### MnCdO2 (R-3m): finding the right biaxial strain in the (0001) plane for a target density

What biaxial strain in the (0001) plane puts the density of MnCdO2 (R-3m) at 6.778 g/cm³? Within 0.020 g/cm³ is good enough. We try settings one by one with PBE in GPAW. We can't pick any setting we like. We can run at -2.4, -1.2, 0, +1.2 and +2.4 %, and only there.

The first run is at −2.4 %, and it gives 6.862 g/cm³. So far the value is too high. We know that stretching a crystal usually lowers its density. So the next setting is 0 %. It gives 6.700 g/cm³. A linear estimate from the last two runs says about −1.2 %. Closest available is −1.2 %. It gives 6.780 g/cm³. That is inside the tolerance. We end the search after three runs.